**Which of the crystals of three elements reaches the wanted bulk modulus**

The aim here is to find which of 13 crystals of three elements has a bulk modulus of 104.80 GPa within 7.00 GPa, calculating the bulk modulus with PET-MAD-S 1.6 in UPET 0.3.1 for one candidate at a time.

Known from earlier work, the volume per atom of each candidate appears in the table below.

```
candidate          volume per atom (Å³)
Ta3NbRu4 (I4/mmm)                  15.8
ZnCu2Hg (Pmmm)                     14.3
TaNbN (P31m)                       13.4
ThNCl (P4/nmm)                     19.5
Cu4AuSn (F-43m)                    14.2
LiPSe2 (Cc)                        21.9
In4P3N (R3m)                       23.0
TiCu4Ag (F-43m)                    13.1
ZnSnTe2 (P4/mmm)                   27.9
Nb2SiC (R-3m)                      14.1
HfWN (Cm)                          13.4
B5As3N2 (Imm2)                     10.2
LaIr3Pb2 (P6/mmm)                  21.1
```

Since earlier results for crystals of three elements mostly pair a larger volume per atom with a lower bulk modulus, candidates were chosen with this in mind.

The search begins with B5As3N2, which gives a bulk modulus of 193.61 GPa. The value is too high, which points to a crystal with a larger volume per atom, and ZnCu2Hg, whose volume per atom is 14.3 Å³, yields 105.41 GPa. That matches 104.80 GPa within the tolerance, so this crystal is the one being looked for.